The search covers 11 crystals that contain sulfur. Its aim is a band gap of 3.478 eV, within 0.100 eV. Each step is one calculation with PW91 in VASP 6.6.1. Earlier calculations provide the formation energy for all candidates. The table gives them.

| candidate | structure | formation energy (eV/atom) |
|---|---|---|
| ZrSiS4 | Cmmm | -0.86 |
| OsS2 | rutile | -0.20 |
| ZrHfS4 | P-4m2 | -1.35 |
| Li2TaNbS6 | R3 | -0.96 |
| Cd3TeSeS | P3m1 | -0.55 |
| Zn3TeSeS | P3m1 | -0.62 |
| MoS2O9 | Cmmm | -0.70 |
| SiS2 | I-42d | -0.64 |
| AlGaS3 | R3c | -0.78 |
| Cs2Al2SO3 | R-3m | -2.29 |
| Mg2SeS | Ima2 | -1.37 |

The choice of candidate follows a rule for crystals that contain sulfur. In earlier results, a higher formation energy mostly came with a smaller band gap.

For Mg2SeS, the first candidate, the band gap is 2.689 eV. The target is higher. Hence Cs2Al2SO3 is tried, whose formation energy is lower at -2.29 eV/atom. Its value is 3.507 eV. This is the crystal sought. The search stops after two runs.